## Matching a wanted mean nearest-neighbour distance within crystals that contain silicon

PET-OMat-S calculations in UPET 0.3.1, one candidate at a time, seek a mean nearest-neighbour distance of 2.497 Å (within 0.008 Å) among 9 crystals that contain silicon. The table gives the mean atomic mass, already known, for every candidate.

| candidate | structure | mean atomic mass (u) |
|---|---|---|
| ZrSi2N4 | Pm | 29.1 |
| MnSi2 | P4/mmm | 37.0 |
| La2AuPt3Si4 | Amm2 | 117.2 |
| BaTiIr6Si4 | P6/mmm | 120.9 |
| Si5Ge6Sn | Cm | 57.9 |
| Fe2SiGe3 | Fmm2 | 59.6 |
| NiPd2RuSi8 | Cm | 49.8 |
| Ti12Si4BC | P-62m | 39.4 |
| CoW2Si3Ge3 | I4mm | 81.0 |

The choice is guided by earlier results for crystals that contain silicon: where the mean atomic mass is higher, the mean nearest-neighbour distance is mostly larger as well.

First candidate: Ti12Si4BC, giving 2.481 Å. Since the value is too low, the search moves to a higher mean atomic mass: NiPd2RuSi8 (49.8 u), giving 2.406 Å. The result for NiPd2RuSi8 moved away from the target, against the rule of thumb, so mean atomic mass is not all that counts. The search goes on. Since the value is too low, the search moves to a higher mean atomic mass: Fe2SiGe3 (59.6 u), giving 2.497 Å. With the result inside the tolerance of the target, this crystal is the one sought. The search took three runs.